## Tuning the mean nearest-neighbour distance of SiGe2Sn (P3m1) by pressure

For SiGe2Sn (P3m1), we search for the pressure that gives a mean nearest-neighbour distance of 2.4150 Å within 0.0030 Å. The runs use MACE-MPA-0 in MACE 0.3.16. Calculations are available only at 0, 1.5, 3 and 6 GPa.

A first run at 0 GPa yields 2.4757 Å. The value so far is too high. Since pressure usually brings the atoms closer together, the next run uses 1.5 GPa. It gives 2.4573 Å. The last two runs suggest, by a straight line, about 4.9 GPa. The closest setting we can use is 6 GPa. It yields 2.4134 Å. The result lies within the tolerance. The search ends after three runs.